**Search over share of In replaced by Ga for a target entropy at 298 K in InAs (zinc blende)**

The aim is to find the share of In replaced by Ga that brings the entropy at 298 K of InAs (zinc blende) to 33.61 J/(K·mol of atoms), within 0.30 J/(K·mol of atoms). We answer this with PBEsol in VASP. The available settings are limited to 0, 25, 50, 75 and 100 %.

A first run at 100 % gives a value of 33.01 J/(K·mol of atoms). The result at the extreme setting lies below the target, which leaves settings on a single side. Of these, 75 % is the next to run, and it returns 34.68 J/(K·mol of atoms). The target of 33.61 J/(K·mol of atoms) falls between the results of the adjacent settings 75 % and 100 %. Both miss the tolerance, so the search finds no suitable setting. The best of the two is 100 %, which gives 33.01 J/(K·mol of atoms), and a straight line between the results meets the target at about 91 %.